Which of 12 crystals of three elements reaches a maximum atomic spin moment of 6.71 μB, to within 0.20 μB? Candidates are calculated in turn with PBE+U in VASP. For each candidate, the volume per atom is known from earlier calculations and appears in the following table.

| candidate | structure | volume per atom (Å³) |
|---|---|---|
| FeBi2O4 | P4/ncc | 16.44 |
| GdZrBi4 | Pnnm | 29.84 |
| BaCr4O9 | P-6c2 | 15.42 |
| Gd4MgPt | F-43m | 28.91 |
| LiCr3O6 | P2 | 11.21 |
| Eu2AgGe3 | Fddd | 25.16 |
| Mg2CoO3 | Immm | 9.63 |
| Zr3MnO8 | Fmm2 | 11.16 |
| RbNiF4 | Pmmn | 15.25 |
| Ga2NiO4 | Imma | 10.48 |
| Gd2NiP2 | P6_3/mmc | 19.83 |
| Gd2GaCu2 | Cmce | 20.60 |

The choice is guided by earlier results for crystals of three elements: in these, a larger volume per atom mostly comes with a larger maximum atomic spin moment.

For Mg2CoO3, the first candidate, the result is 2.67 μB. The next candidate, Gd2GaCu2, has a larger volume per atom of 20.60 Å³, chosen because the last result was too low. Its result is 7.03 μB. A straight line through the last two results puts the target at a volume per atom of about 19.79 Å³. Of the remaining candidates, Gd2NiP2 comes nearest with 19.83 Å³ and gives 6.90 μB. This is the crystal that matches 6.71 μB, found after three runs.